Using LAMMPS 22 Jul 2025 and EAM, the density of 17 crystals of two elements is calculated candidate by candidate until one reaches 8.89 g/cm³ within 0.40 g/cm³. The table gives the known mean atomic mass of the candidates.

| candidate | structure | mean atomic mass (u) |
|---|---|---|
| CuAu7 | Fm-3m | 180 |
| Ag3Au | Cu3Au type | 130 |
| ZrPt8 | I4/mmm | 184 |
| Ag3Pb | Fm-3m | 133 |
| FeNi | Fd-3m | 57 |
| AuW3 | Fm-3m | 187 |
| CoAg4 | I4/m | 98 |
| Fe4Pd3 | R-3m | 78 |
| MgTi | P4/mmm | 36 |
| Ag3Au | P-6m2 | 130 |
| AuPt4 | R-3m | 195 |
| MgAg6 | I4/mmm | 96 |
| Co3Pd2 | I4/mmm | 78 |
| Fe3Ni | Cmmm | 57 |
| AuPd | Imm2 | 152 |
| Ni2Pt | I4/mmm | 104 |
| Ni5Pd | P-6m2 | 67 |

Among crystals of two elements, earlier results show that the density is mostly higher where the mean atomic mass is higher. This rule guides the search.

1. To start, we take AuPd, which gives 15.91 g/cm³.
2. Too high, then. Next is Fe4Pd3, whose mean atomic mass of 78 u is lower, and it yields 9.75 g/cm³.
3. The last two results, joined by a straight line, point to a mean atomic mass of about 68 u. Nearest among those left is Ni5Pd (67 u), which yields 9.41 g/cm³.
4. To bring the value down, FeNi is calculated (mean atomic mass 57 u, lower): 9.01 g/cm³.

This is the crystal we were looking for, so the search ends.